# Screening crystals that contain strontium for a chosen value of volume per atom

Among 11 crystals that contain strontium, I searched for one with a volume per atom of 21.25 Å³, to within 1.00 Å³, calculating candidates one by one with PBE in VASP. Below are the candidates with their known mean atomic mass.

| candidate | structure | mean atomic mass (u) |
|---|---|---|
| SrMgCl4 | P4/mmm | 42.3 |
| SrBe4Cd | F-43m | 39.3 |
| Sr2Ta | P6/mmm | 118.7 |
| Cs2SrBr4 | P4/mmm | 96.2 |
| KSrAg4 | F-43m | 93.0 |
| Sr4Ir | Im-3m | 108.5 |
| SrTaBe4 | P4/mmm | 50.8 |
| SrAl3 | P6/mmm | 42.1 |
| SrZn2Tl2 | Cmmm | 125.4 |
| SrTi2O4 | I4/mmm | 35.3 |
| Sr2MgTe3 | I4/mmm | 97.1 |

In earlier results for crystals that contain strontium, the mean atomic mass and the volume per atom mostly rise together, with a higher mean atomic mass usually meaning a larger volume per atom. This guides my choice. I start with SrBe4Cd, which gives 15.34 Å³. Too low, so I move to a higher mean atomic mass and pick SrTaBe4 (50.8 u). The result is 20.64 Å³. The result is close enough to 21.25 Å³, which makes this the crystal I was after.